## Adjusting pressure to reach a set density in Ge2Pb3Se5 (R-3m)

This search looked for the pressure that brought the density of Ge2Pb3Se5 (R-3m) to 7.64 g/cm³, with a tolerance of 0.01 g/cm³, using PBEsol in Quantum ESPRESSO. The workflow allowed runs at 0, 0.5, 1, 1.5 and 2 GPa and at no other settings.

A first calculation was made at 2 GPa. The result was 7.83 g/cm³. The current value was too high, and pressure raises the density. Accordingly, 1.5 GPa was chosen as the next setting. Its run gave 7.77 g/cm³. From the last two runs, a linear estimate placed the target near 0.42 GPa. The nearest available setting, 0.5 GPa, gave 7.64 g/cm³. The run at 0.5 GPa gave 7.64 g/cm³, which met the target of 7.64 g/cm³. The search took three runs.

Each run from the steps above appears in the table below, listed in the order of execution.

```
pressure (GPa)  density (g/cm³)
2                          7.83
1.5                        7.77
0.5                        7.64
```